Biaxial strain in the (001) plane as a control on the strain normal to the plane of HfTiO4 (P-42_1m)

The aim here is to find the biaxial strain in the (001) plane at which HfTiO4 (P-42_1m) attains a strain normal to the plane of 0.56 %, to within 0.10 %. The strain normal to the plane is computed with PET-MAD-S 1.6 in UPET. It should be kept in mind that the calculations were restricted to -1.6, -0.8, +0.8 and +1.6 %.

At -1.6 %, the initial run returns 1.08 %. The current value is too high, and the physics offers a clear guide here: a crystal that is stretched in a plane usually gets thinner across it. Following this, the search turns to -0.8 %, where the value is 0.52 %. That result is close enough to the target, so no further runs are needed. In total the search took two runs.